Calculations with PET-OMat-S+D3(BJ) in UPET are used, one candidate at a time, to find which of 14 crystals that contain beryllium reaches a Young's modulus of 96.1 GPa, allowing 2.0 GPa. For each candidate the volume per atom is already known from earlier calculations, and these values are collected in the following table.

| candidate | structure | volume per atom (Å³) |
|---|---|---|
| BeTe2 | Pa-3 | 22.12 |
| NaBeBi | P6_3/mmc | 23.48 |
| Zn3BeSeS3 | R3m | 18.69 |
| Zn2BeS3 | P3m1 | 17.59 |
| Zn4Be2Cd3Hg3S12 | Cm | 21.23 |
| Zn4BeCdHg2Te4Se4 | Fmm2 | 26.72 |
| Zn2BeHgTe4 | I-42m | 28.03 |
| ZnBeTeSe | P3m1 | 22.19 |
| Be2IBr3 | Cm | 28.50 |
| Be2AsI | P3m1 | 20.85 |
| Zn2BeHgTe4 | C2 | 28.04 |
| MgZn3Be2Se6 | P31m | 20.98 |
| BeMoO4 | F-43m | 19.77 |
| Be2SbI | P3m1 | 23.92 |

Earlier results for crystals that contain beryllium show that those with a larger volume per atom mostly have a lower Young's modulus, and this guides the choice of candidates. The search opens with NaBeBi, for which the result is 68.1 GPa. As the result is too low, the search moves to a smaller volume per atom and takes Zn3BeSeS3 (18.69 Å³), which comes out at 96.6 GPa. The value is close enough to the target of 96.1 GPa, so the search ends with this crystal.